Among 13 crystals that contain niobium, we look for one whose transverse speed of sound lies within 0.08 km/s of 3.10 km/s. The calculations use VASP 6.6.1 at the PBEsol level, one candidate at a time. Each candidate's volume per atom has already been calculated. The values are summarised in the table below.

```
candidate,structure,volume per atom (Å³)
NbPtIrRu,P4mm,14.93
Nb2Mo3N5,P-6m2,10.21
Na2TaNbO6,P4/mmm,12.29
NbCu3Te3Se,R3m,24.40
ZrNb2CN2,Immm,11.29
HfNbN,P4/nmm,13.72
NbWMo2,Heusler,15.87
Nb2AsP,Imm2,16.33
NbSF2,P4/mmm,19.19
TiNbCo6,P-6m2,11.26
TaNbSb2,Imm2,20.68
BaNaNbSnO6,F-43m,13.16
NbReW2,P4mm,15.83
```

Among crystals that contain niobium, a larger volume per atom has mostly gone with a lower transverse speed of sound in earlier results. The search uses this to decide which candidate to try.

The calculation for TiNbCo6, the first candidate, yields a transverse speed of sound of 3.64 km/s. Too high. The next choice is HfNbN, whose volume per atom of 13.72 Å³ is larger, and it yields 3.14 km/s. With this result inside the tolerance, the crystal sought has been found.